Task: find the biaxial strain in the (010) plane at which the volume per atom of Zr3TiTe2O6 (Pm) reaches 17.353 Å³, within 0.030 Å³. Each trial is a PET-OMat-S calculation in UPET 0.3.1. You may choose from -0.8, 0, +0.8 and +1.6 %, and no other settings are possible.

We start at 0 % and obtain 17.142 Å³. So far the result is too low, and it is known that stretching a crystal usually gives it more volume. The search therefore continues with +0.8 % and obtains 17.366 Å³. This result lies within the tolerance, and the search ends here.